Which strain along [0001] under uniaxial stress puts the mean nearest-neighbour distance of TaNbC (P3m1) at 2.173 Å, within 0.001 Å? Calculations with PET-OMAD-S in UPET settle it. Runs are only available at -3, -1.5, 0, +1.5 and +3 %.

First run at 0 %, result 2.179 Å. Stretching a crystal usually moves its atoms apart. With the current value too high, that points to -1.5 %, and the run there gives 2.176 Å. Drawing a straight line through the last two results gives about -3.0 %. At -3 %, the closest setting, the result is 2.173 Å. Close enough to 2.173 Å, so that ends the search after three runs.

Every run above is in the table below, in the order it was made.

| strain (%) | mean nearest-neighbour distance (Å) |
|---|---|
| 0 | 2.179 |
| -1.5 | 2.176 |
| -3 | 2.173 |